There are 8 crystals of space group Fmmm to choose from. The target is a density of states near the Fermi level of 0.412 states/eV per atom, with a tolerance of 0.010 states/eV per atom. The candidates are calculated one after another with WC in SIESTA 5.4.2. We begin with known values. The following table gives the volume per atom of each candidate from earlier calculations.

<table>
<tr><th>candidate</th><th>volume per atom (Å³)</th></tr>
<tr><td>AgW2</td><td>16.2</td></tr>
<tr><td>TaReB</td><td>12.4</td></tr>
<tr><td>TiMo4</td><td>15.5</td></tr>
<tr><td>Rb2Cu3S4</td><td>23.2</td></tr>
<tr><td>NbReB</td><td>12.4</td></tr>
<tr><td>TiReB</td><td>11.6</td></tr>
<tr><td>TaMo4</td><td>15.9</td></tr>
<tr><td>NbMo4</td><td>15.9</td></tr>
</table>

Earlier results for crystals of space group Fmmm show a trend. Those with a larger volume per atom mostly have a higher density of states near the Fermi level. We use this to guide the choice.

The first crystal to be calculated is Rb2Cu3S4. It gives 0.904 states/eV per atom. The value lies above the target. A crystal with a smaller volume per atom is therefore next. This is TiReB, at 11.6 Å³. The result is 0.409 states/eV per atom. The result lies within the tolerance. This crystal is the answer, found after two runs.